Finding a target strain normal to the plane for Y5Ni2Bi (I4/mcm) by varying the biaxial strain in the (001) plane

Our question is simple to state: what biaxial strain in the (001) plane brings the strain normal to the plane of Y5Ni2Bi (I4/mcm) to 3.864 %, to within 0.400 %? Calculations with PET-OMAD-S in UPET 0.3.1 will tell us. Runs are available at -2.4, -1.2, +1.2 and +2.4 % and at no other settings.

Our starting point is -1.2 %, which gives 2.162 %.

A value that is too low can be corrected with some basic physics: a crystal that is stretched in a plane usually gets thinner across it. So we move to -2.4 %. This gives 4.121 %. With 4.121 % at -2.4 %, the target is met, and the search is done after two runs.